Mg3Cu8Pd (P-4m2): the shear strain between [100] and [001] that gives a wanted mean nearest-neighbour distance

At which shear strain between [100] and [001] does the mean nearest-neighbour distance of Mg3Cu8Pd (P-4m2) reach 2.5749 Å, within 0.0020 Å? Calculations with MACE-MPA-0 in MACE answer this. Runs are available only at 0, +2.25, +4.5 and +6.75 %.

The run at +4.5 % comes first and gives 2.5558 Å. The value is too low. With only one point, the direction is unclear, so we try 0 %, which gives 2.5811 Å. The target lies between the results at 0 % and +4.5 %, so the next run is at +2.25 %. It gives 2.5712 Å. Between the neighbouring settings 0 % and +2.25 % the result passes 2.5749 Å, but neither lies within tolerance. The best available is +2.25 %, giving 2.5712 Å. A linear estimate places the target at about +1.4 %.